Search over share of I replaced by Br for a chosen band gap in ThPbI6 (P-31c)

Search over the share of I replaced by Br for ThPbI6 (P-31c), target band gap 5.07 eV, tolerance 0.10 eV. Method revM06, program VASP 6.6.1. The structures used here were first relaxed with r2SCAN. Only the following settings are open for runs: 0, 16.7, 66.7, 91.7 and 100 %.

Run 1, at 100 %, gives 5.70 eV. The starting setting was the end of the available range, and its value was too high. The search can move in one direction only. Next: 91.7 %, giving 5.54 eV. A linear estimate gives about 67.3 %. Run at 66.7 %, nearest possible: 5.28 eV. Same direction, further: run at 16.7 %, giving 4.72 eV. The target 5.07 eV falls between the results of the neighbouring settings 16.7 % and 66.7 %. Neither is within tolerance. Best available: 66.7 %, 5.28 eV. By linear interpolation the target would be reached near 48.0 %.

Runs, in chronological order:

<table>
<tr><th>share replaced (%)</th><th>band gap (eV)</th></tr>
<tr><td>100</td><td>5.70</td></tr>
<tr><td>91.7</td><td>5.54</td></tr>
<tr><td>66.7</td><td>5.28</td></tr>
<tr><td>16.7</td><td>4.72</td></tr>
</table>